In this example we had 10 crystals that contain indium and wanted to find one with a band gap of 1.05 eV, within 0.03 eV. We calculated the band gap with HSE06 in PySCF, one candidate at a time. All structures had been relaxed with r2SCAN before we ran the calculations described here. For every candidate, the mean atomic mass was known in advance. It is given in the table below.

```
candidate,structure,mean atomic mass (u)
GaIn3N4,Pm,58.78
AlIn2BN4,Pm,40.43
Al2In2SbAsP2,Pm,67.78
In2AsP,R3m,83.88
InAlSb2,R3m,96.33
AlInSbAs,Pmm2,84.62
InSe,I4/mcm,96.90
In3BAs2P2,Pmm2,70.88
In4As3P,P-43m,89.38
In3SbAs2,I-4m2,102.68
```

We used a trend seen in earlier results for crystals that contain indium: those with a higher mean atomic mass mostly had a smaller band gap. This guided which candidate we picked.

1. We started with AlInSbAs. Its band gap was 0.73 eV.
2. The last value was too low, so we looked for a lower mean atomic mass. With 70.88 u, In3BAs2P2 fit, and it gave 0.60 eV.
3. With In3BAs2P2 the value went the wrong way, even though the rule of thumb said otherwise. The mean atomic mass was clearly not the only factor. We kept searching. Since the value was too low, the next candidate needed a lower mean atomic mass. We took Al2In2SbAsP2 (67.78 u), which gave 1.05 eV.

This crystal met the target of 1.05 eV within the tolerance, so we stopped.